Task: among 9 crystals that contain silver, find one with a formation energy of -0.354 eV/atom to within 0.060 eV/atom. Candidates are calculated one after another with r2SCAN in VASP 6.6.1. The table below gives the mean nearest-neighbour distance of each candidate, taken from earlier calculations.

| candidate | mean nearest-neighbour distance (Å) |
|---|---|
| CdAg2SiTe4 (Aem2) | 2.65 |
| Sc2CuAgO4 (P-6m2) | 1.99 |
| Ag4WMoO8 (F-43m) | 1.98 |
| Mg4AgAu3 (Im-3m) | 2.83 |
| Ag2Pb (P6/mmm) | 2.92 |
| TiAlAgTe4 (I-4) | 2.65 |
| MgAgP (P4/nmm) | 2.61 |
| Al2CuAgTe4 (Aem2) | 2.60 |
| AlGa2Ag3O6 (C2/m) | 1.98 |

Earlier results for crystals that contain silver show that those with a larger mean nearest-neighbour distance mostly have a higher formation energy, which helps pick the next candidate.

We started with CdAg2SiTe4. Its formation energy comes out at -0.147 eV/atom. Too high, so we chose Al2CuAgTe4, with a smaller mean nearest-neighbour distance of 2.60 Å. It gives -0.388 eV/atom. That matches -0.354 eV/atom within the tolerance, so this is our crystal.